The question here is at which biaxial strain in its plane the film height of LaYTe6 (single layer) reaches 9.28 Å, within 0.01 Å. We'll answer it with PET-OMat-S calculations in UPET 0.3.1. Keep in mind that the choices are 0, +0.75, +1.5 and +3 %. We can't do a run at any other setting.

At 0 %, the result is 9.33 Å. Here the first run already used the outermost setting and landed too high. With only one side left to try, we take +0.75 %, and the result is 9.28 Å. That's within the tolerance of the target, so we can stop here.